The aim is to find, among 12 crystals that contain oxygen, one with a band gap of 1.11 eV, within 0.20 eV. Candidates are calculated one by one with B1WC in VASP 6.6.1.

The table lists the volume per atom of each candidate, taken from earlier calculations.

| candidate | structure | volume per atom (Å³) |
|---|---|---|
| BaTiO3 | R-3 | 13.916 |
| CdO | wurtzite | 16.058 |
| Zn2CdO3 | Cmc2_1 | 12.966 |
| CdSnO3 | R3c | 12.225 |
| Ba2TaGaO6 | Fm-3m | 12.795 |
| BaSnO3 | cubic perovskite | 13.789 |
| Sr3SiO | Imma | 24.862 |
| ZnCd5O6 | P31m | 15.231 |
| ZnCdO2 | Cm | 13.681 |
| AlAgO2 | R-3m | 10.796 |
| Ba2TaAlO6 | Fm-3m | 12.362 |
| Sr6Si2SO | C2/m | 28.663 |

Earlier results for crystals that contain oxygen suggest that a larger volume per atom usually comes with a smaller band gap. The search uses this.

Zn2CdO3 comes first. Its band gap is 1.60 eV. That is too high, so the next candidate has a larger volume per atom: BaTiO3, at 13.916 Å³. It gives 5.11 eV. The result of BaTiO3 is further from the target, not closer. So more than the volume per atom is at work. The search goes on. Since the value is too high, Sr3SiO is tried next for its larger volume per atom of 24.862 Å³. It gives 0.73 eV. That is too low, so the next candidate has a smaller volume per atom: CdO, at 16.058 Å³. It gives 0.90 eV. The last result is too low. A smaller volume per atom points to ZnCd5O6 (15.231 Å³), which gives 1.01 eV. A match. Search finished after five runs.